Screening crystals that contain carbon for a given band gap

Which of 12 crystals that contain carbon has a band gap of 1.530 eV, within 0.100 eV? The band gap is calculated with r2SCAN in Quantum ESPRESSO, one candidate at a time. Before these calculations, the structures were relaxed with a different method, PBEsol. The known mean atomic mass of the candidates is as follows.

| candidate | structure | mean atomic mass (u) |
|---|---|---|
| LaB2C2 | P4/mbm | 36.9 |
| Cs2Rb2CuIrC4 | P3m1 | 74.1 |
| SiC | wurtzite | 20.0 |
| SiC3 | P3m1 | 16.0 |
| Nb6CN2 | P312 | 66.4 |
| Ti4CN | I-4m2 | 36.2 |
| ZnSiCS | P3m1 | 34.4 |
| AlCo3C | Pm-3m | 43.2 |
| KLaSiCO6 | Pmn2_1 | 31.4 |
| Al2CO | P-6m2 | 20.5 |
| Li2CS3 | C2/c | 20.3 |
| BaCo2CN | Fmmm | 56.2 |

In earlier results for crystals that contain carbon, the mean atomic mass and the band gap mostly move in opposite directions. A higher mean atomic mass thus points to a smaller band gap. This guides the choice.

1. The search begins with Nb6CN2, which gives a band gap of 0.000 eV.
2. This is too low. So a crystal with a lower mean atomic mass is next: LaB2C2, with a mean atomic mass of 36.9 u. It gives 0.000 eV.
3. This lies below the target. We therefore try SiC3, whose mean atomic mass is lower, at 16.0 u. Its result is 1.478 eV.

The crystal matches the target within the tolerance. The search ends.